# Minimum direct gap of BeSO4 (I-4) as a function of pressure

At which pressure does the minimum direct gap of BeSO4 (I-4) reach 10.27 eV, within 0.03 eV? Calculations with PBE0@PBE in GPAW answer this. Geometries were taken from a prior relaxation with PBEsol. Runs are available only at 0, 1.5, 3 and 4.5 GPa.

A first calculation at 0 GPa yields 10.00 eV. An end-of-range setting was used first. Its value was too low, and only one direction was left open. The next run, at 3 GPa, gave 10.47 eV. By a straight line through the two latest values, the target lies at about 1.7 GPa. At 1.5 GPa, the nearest setting, the result is 10.25 eV. With 10.25 eV at 1.5 GPa, the target of 10.27 eV is met after three runs.